To locate the share of Mg replaced by Zn that brings the volume per atom of MgO (rock salt) to 10.345 Å³ (tolerance 0.030 Å³), we carried out a series of revPBE calculations with Quantum ESPRESSO. Calculations are available only at the following settings: 0, 25, 50, 75 and 100 %.

We began at 0 %, which yields 9.842 Å³. A value below the target at the limiting setting restricted the search to the settings on the opposite side. Accordingly, 50 % was chosen for the second run, and it gave 10.119 Å³.

A straight line through the last two runs reaches the target at about 91 %. The nearest available setting, 100 %, gives 10.353 Å³. With the target of 10.345 Å³ reproduced within the tolerance, the search is complete.